For SiC (P6_3mc) I look for the shear strain between [11-20] and [1-100] that brings the minimum direct gap to 3.37 eV within 0.01 eV. The runs are PBE calculations done in CP2K. The available settings are limited to 0, +1.2, +2.4 and +3.6 %. No other settings can be run.

At 0 % the result is 3.52 eV. I began at an extreme setting, and the value came out too high. That leaves the settings on a single side, and of these I take +2.4 % next. The result is 3.42 eV. Drawing a straight line through the two latest results, I expect the target at roughly +3.6 %. The nearest setting I can use is +3.6 %. It gives 3.36 eV. This meets the target of 3.37 eV within the tolerance, so no further run is needed.

I list all runs described above in the order in which I made them.

| strain (%) | minimum direct gap (eV) |
|---|---|
| 0 | 3.52 |
| 2.4 | 3.42 |
| 3.6 | 3.36 |